At which thickness of a film with (110) faces does the surface energy of AlIr (CsCl type) reach 2.003 J/m², within 0.003 J/m²? This was determined by PBEsol calculations in Quantum ESPRESSO 7.5. Runs can be carried out at 6.3, 10.6, 14.8 and 19 Å and at no other settings.

The first run, at 6.3 Å, gives 2.224 J/m². The value from the first run, taken at an end of the range, was too high. Since the search cannot go further in that direction, it proceeds to 14.8 Å, where the value is 2.003 J/m². The result is within the tolerance, so no further runs are needed. The search required two runs in total.